## Selection by band gap within a set of crystals of three elements

The aim was to find, among 14 crystals of three elements, a crystal whose band gap equals 3.938 eV to within 0.300 eV. Each candidate was calculated in turn using HSE06 in the unnamed code. The geometries were taken from earlier relaxations performed with PBEsol.

The candidates and their known mean atomic masses are listed in the table below.

```
candidate                 mean atomic mass (u)
Si2GeO6 (C222)                              25
MgSiO3 (R-3)                                20
Si3SnO8 (P3m1)                              28
VTlO3 (Pbcm)                                61
HfTiN2 (R3m)                                64
Zr3TiO8 (P2/m)                              37
PrVO3 (cubic perovskite)                    48
Y2Ti2O7 (Fd-3m)                             35
Pb2SeS (R-3m)                              131
MoSe3O12 (P4)                               33
GeSnTe2 (R-3m)                             112
TlBiS2 (P-6m2)                             119
HfMoO5 (Cm)                                 51
Ta3W2N5 (P-6m2)                             98
```

The selection relied on a trend seen in earlier results for crystals of three elements, in which a higher mean atomic mass usually accompanies a smaller band gap.

The initial candidate was PrVO3, whose band gap came out at 0.000 eV.

With the result below the target, the search moved to MgSiO3, whose mean atomic mass is lower at 20 u, and obtained 8.022 eV.

The result lies above the target. The next candidate, Zr3TiO8, has a higher mean atomic mass (37 u) and gave 3.967 eV.

As the value lies within the tolerance, this is the crystal sought, found after three runs.